### CdTe (zinc blende): bulk modulus against share of Te replaced by Se

We look for the share of Te replaced by Se at which CdTe (zinc blende) has a bulk modulus of 42.88 GPa. A deviation of up to 0.40 GPa is accepted. Each run is a PET-MAD-S 1.6+D3(BJ) calculation with UPET. The list of possible settings is fixed: 0, 25, 50, 75 and 100 %. Runs at other settings are not possible.

Run 1 is at 25 % and gives 41.64 GPa. The result lies below the target. A second run at 50 % should show the direction. It gives 43.82 GPa. No setting reaches the target of 42.88 GPa. The results for 25 % and 50 % lie on either side of it. Neither is within the tolerance. The closest is 50 %, with 43.82 GPa. A straight line between the two results reaches the target at about 39 %.